Which biaxial strain in the (001) plane brings BaSrTi2O6 (Fm-3m) to the target density?

Here we search for the biaxial strain in the (001) plane at which the density of BaSrTi2O6 (Fm-3m) equals 5.42 g/cm³ to within 0.01 g/cm³, using rigid-ion Morse in LAMMPS 22 Jul 2025. We can only run the calculation at -2.4, -1.2, 0, +1.2 and +2.4 %.

Our first run is at 0 % and gives 5.55 g/cm³. The value so far is too high. Since stretching a crystal usually lowers its density, the next setting to try is +1.2 %, which gave 5.49 g/cm³.

Drawing a straight line through the last two results puts the target at about +2.6 %. We run at +2.4 %, the closest setting available, and get 5.42 g/cm³. This meets the target of 5.42 g/cm³ within the tolerance, so no further runs are needed.